Crystals of space group C2/m that contain silicon: picking a crystal with the desired density

There are 11 crystals of space group C2/m that contain silicon to choose from, and the goal is a density of 8.6 g/cm³ within 0.1 g/cm³. Candidates are calculated in turn with PBE in VASP.

The following list gives the mean atomic mass of each candidate, known in advance.

| candidate | mean atomic mass (u) |
|---|---|
| Mg4HfSiO8 | 31 |
| W3MoSi6Ge2 | 80 |
| Zr3SiO8 | 36 |
| TiSiSn2O8 | 37 |
| TiWSi4 | 57 |
| Si2Pb | 88 |
| HfSiSn2O8 | 48 |
| NbW3Si8 | 72 |
| ZrSiSn2O8 | 40 |
| NiIrSi4 | 61 |
| LaTaFe4Si4 | 66 |

In earlier results for crystals of space group C2/m that contain silicon, the mean atomic mass and the density mostly rise together. A higher mean atomic mass therefore points to a higher density, and that guides the choice. First up is TiSiSn2O8. Its density comes out at 5.6 g/cm³. Too low. The next candidate is W3MoSi6Ge2, whose mean atomic mass is higher at 80 u, and it gives 9.4 g/cm³. From the last two results, the linear estimate is a mean atomic mass of about 71 u. Among those left, NbW3Si8 is nearest with 72 u. It gives 8.6 g/cm³. With this result inside the tolerance, the search is complete after three runs.